# Adjustment of strain along [001] under uniaxial stress to reach a chosen maximum zone-centre phonon frequency without LO shift for Sc4AlInN6 (C2/m)

The question addressed here is at which strain along [001] under uniaxial stress the maximum zone-centre phonon frequency without LO shift of Sc4AlInN6 (C2/m) equals 695 cm⁻¹ to within 1 cm⁻¹. Calculations with r2SCAN in the unnamed plane-wave code are used to answer it. The available runs are restricted to the settings -2, -1, 0, +1 and +2 %.

Starting at +1 %, the calculation returns 689 cm⁻¹. As the value is too low and its dependence on the setting is not yet known, the next run is placed at -1 %. It gives 703 cm⁻¹.

The last two results, joined by a straight line, reach the target at roughly +0.1 %. At 0 %, the nearest available setting, the result is 695 cm⁻¹. This meets the target within the tolerance, and the search is concluded.